The question is which of 13 crystals that contain carbon has a maximum zone-centre phonon frequency without LO shift of 836 cm⁻¹, within 30 cm⁻¹. I calculated the maximum zone-centre phonon frequency without LO shift with PBEsol in Quantum ESPRESSO, one candidate at a time.

The table below lists the mean nearest-neighbour distance of each candidate, as known from earlier calculations.

| candidate | mean nearest-neighbour distance (Å) |
|---|---|
| Zr2CN (P4/mmm) | 2.305 |
| Ti2CO2 (I-4m2) | 1.869 |
| RbC8 (P6/mmm) | 1.620 |
| Hf2NbC2N (I4mm) | 2.246 |
| Ti2CN4 (P-3m1) | 1.640 |
| WSi3C4 (P3m1) | 1.901 |
| Sc2BC2 (I4/mmm) | 1.774 |
| Y3PbC (Pm-3m) | 2.628 |
| HfSiC2 (Pmc2_1) | 1.943 |
| ZrGeC2 (R3m) | 2.043 |
| SrAl2C2 (P-3m1) | 2.226 |
| ZrWC2 (P-6m2) | 2.232 |
| ZrVC2 (R3m) | 1.974 |

Looking at earlier results for crystals that contain carbon, those with a larger mean nearest-neighbour distance tend to have a lower maximum zone-centre phonon frequency without LO shift. I used that to pick candidates.

Starting with ZrGeC2, the calculated maximum zone-centre phonon frequency without LO shift is 691 cm⁻¹.

Too low. Moving to a smaller mean nearest-neighbour distance, the next candidate is HfSiC2 (1.943 Å), which gives 853 cm⁻¹.

This crystal fits 836 cm⁻¹, which means the search is over after two runs.